Control of volume per atom in NiPdPt2Ge4 (Pm) by pressure

In this example, runs with PET-OMat-S in UPET are made at different settings of pressure until the volume per atom of NiPdPt2Ge4 (Pm) lies within 0.1 Å³ of 15.9 Å³. For this question, the available settings are 0, 1.5, 3, 4.5 and 6 GPa only.

A first calculation at 0 GPa gives 16.1 Å³. The current value is too high, and pressure lowers the volume per atom. Accordingly, 3 GPa is chosen next. It gives 15.7 Å³. The last two results, joined by a straight line, meet the target at about 1.5 GPa. At 1.5 GPa, the available setting closest to this, the result is 15.9 Å³. This meets the target of 15.9 Å³ within the tolerance. The search is complete.